For V2O5 (I4/mmm), we search for the pressure that yields a lattice parameter c of 8.53 Å within 0.02 Å, running r2SCAN calculations in VASP 6.6.1. Only the settings 0, 2.5, 5 and 10 GPa enter the calculations, so the answer must come from among them.

The first run, at 0 GPa, gives 8.73 Å. The current result is too high, and pressure usually shortens the lattice parameters. The next run therefore uses 2.5 GPa and yields 8.62 Å.

The linear estimate from the last two runs points to about 4.5 GPa. We run the nearest available setting, 5 GPa, and obtain 8.52 Å. With this result inside the tolerance, the search concludes.